**Finding the strain along [100] under uniaxial stress that gives Si3Ge (P2/m) its wanted uniaxial stress**

This search asks at which strain along [100] under uniaxial stress Si3Ge (P2/m) reaches a uniaxial stress of -1.0 GPa, within 0.2 GPa. GPAW with PBE supplies the values. The available runs use -1, -0.5, +0.5 and +1 %, and nothing lies in between.

A first run at +0.5 % returns 0.9 GPa. So far the value is too high. We know that more stretching needs more tensile stress. This points to -0.5 % as the next setting, and it yields -0.9 GPa. With this value inside the tolerance, no further run is needed.